### Sc3In2N5 (R-3m): finding the biaxial strain in the (0001) plane that gives a chosen strain normal to the plane

Goal: find the biaxial strain in the (0001) plane at which Sc3In2N5 (R-3m) has a strain normal to the plane of -0.752 % (±0.100 %). All runs used PET-MAD-S 1.6 in UPET 0.3.1. Runs are only available at -3, -1.5, +1.5 and +3 %.

The first run, at +3 %, gives -1.352 %. So far the result is too low. Because a crystal that is stretched in a plane usually gets thinner across it, the setting moves to +1.5 %, which gives -0.686 %. This is within the tolerance, and the search is done.